The aim here is to find the biaxial strain in the (001) plane at which the band gap of Zn5TeS4 (I-4m2) comes to 0.86 eV, within 0.03 eV. Each step is an LDA calculation run in VASP. Since calculations could be done at -4.5, -3, -1.5 and 0 % only, the question must be answered among these values.

At 0 %, the starting point, the result is 1.05 eV. Starting from the end of the range gave a value that was too high. That leaves settings on one side only. With -1.5 % the result is 0.92 eV. Still short of the target, we push on to -3 %, where the result is 0.77 eV. Neither -3 % nor -1.5 % gives a result within the tolerance, although 0.86 eV lies between their results and the two are adjacent settings. The best we can report is -1.5 %, with 0.92 eV. A linear estimate places the target near -2.1 %.